At which thickness of a film with (10-10) faces does Nb2AlC (P6_3/mmc) reach a mean nearest-neighbour distance of 2.315 Å, within 0.002 Å? Runs with PBE in the unnamed code answer this. We can compute at 5.4, 8.1, 10.8 and 13.5 Å, and at no setting in between.

The first calculation, at 8.1 Å, returns 2.297 Å.

Below target. One run does not show which way to go, so 5.4 Å is tried next: 2.293 Å.

Direction reversed. Run at 10.8 Å returns 2.316 Å.

That meets the target of 2.315 Å within tolerance. Search closed after three runs.